### Ba2TiSnO6 (P4/mmm): finding the strain along [100] under uniaxial stress that gives a chosen minimum direct gap

This section determines the strain along [100] under uniaxial stress at which Ba2TiSnO6 (P4/mmm) attains a minimum direct gap of 2.73 eV, with a tolerance of 0.01 eV. All runs use PBEsol in GPAW 26.7.0. Runs are possible at 0, +1, +2 and +3 % and at no other setting.

At +2 %, the calculation yields 2.80 eV. The result lies above the target. A single run cannot reveal the trend, so the next run is at 0 %. The value there is 2.92 eV. A straight line through the last two runs reaches the target at about +3.2 %. The nearest available setting is +3 %, and it gives 2.73 eV. This value is close enough to the target of 2.73 eV. No further run is needed.